Goal: a mean nearest-neighbour distance of 2.825 Å (within 0.003 Å) for CrBi2Te2S2 (single layer), to be reached by adjusting the biaxial strain in its plane. All runs used PBE in VASP 6.6.1. Settings available for the runs: 0, +1.5, +3 and +4.5 %. Nothing in between could be run.

The series began at 0 %, with a result of 2.804 Å. Since the value was too low and stretching a crystal usually moves its atoms apart, the setting was moved to +1.5 %. That run gave 2.819 Å.

Right direction, too short a step. Continued to +4.5 %: 2.850 Å. Since the target fell between the runs at +1.5 % and +4.5 %, a run at +3 % was made next. Result: 2.835 Å. No setting met the target of 2.825 Å. The neighbouring settings +1.5 % and +3 % bracketed it, but neither result was within the tolerance. The closest was +1.5 %, with 2.819 Å. A straight line between the two results reached the target at about +2.1 %.